## The electronic permittivity of crystals that contain aluminium: a screening study

Which of 10 crystals that contain aluminium has an electronic permittivity of 6.2, within 0.2? The electronic permittivity is calculated with LDA in Quantum ESPRESSO, one candidate at a time.

The minimum direct gap of each candidate is known from earlier calculations and is listed below.

```
candidate        minimum direct gap (eV)
AlB2N3 (P6_3mc)                      5.0
Al2CS (P3m1)                         2.4
Al4AsP3 (P3m1)                       1.9
GaAlN2 (P-6m2)                       2.1
AlAs (wurtzite)                      1.7
Al2CdTe4 (I-4)                       1.7
LaAlO3 (R-3c)                        3.9
GaAlN2 (P-4m2)                       3.0
AlBN2 (P-4m2)                        3.0
AlGa2N3 (P3m1)                       2.5
```

Among crystals that contain aluminium, those with a larger minimum direct gap have mostly had a lower electronic permittivity in earlier results, and the search uses this as a guide.

The search starts with Al4AsP3, which gives 8.7.

The result is too high. The next candidate, GaAlN2 (P-4m2), has a larger minimum direct gap (3.0 eV) and gives 5.1.

The linear estimate from the last two results is a minimum direct gap of about 2.7 eV. AlGa2N3, with 2.5 eV, is the nearest remaining candidate. Its result is 5.3.

This is below the target, so the next candidate has a smaller minimum direct gap: GaAlN2 (P-6m2), with a minimum direct gap of 2.1 eV. It gives 5.4.

Outcome of the screening: no match. Expected range of minimum direct gap, from the results and the search rule: 1.9 eV to 2.1 eV. Untried candidates in that range: none. Closest computed value: 5.4, for GaAlN2 (P-6m2).